Which share of P replaced by Sb brings the density of Mg6AsP3 (R-3m) to 3.3 g/cm³, within 0.1 g/cm³? The answer is sought with PBEsol in VASP 6.6.1. Calculations are available only at the following settings: 0, 33.3, 66.7 and 100 %.

The first run, at 33.3 %, gives 2.9 g/cm³. This is too low, and one run does not show which way to go. A second run at 100 % gives 3.6 g/cm³. The linear estimate from the last two runs is about 71 %. We take 66.7 %, the nearest setting available, and obtain 3.3 g/cm³. The search is complete, since the result now meets the target of 3.3 g/cm³ within the tolerance. It used three runs.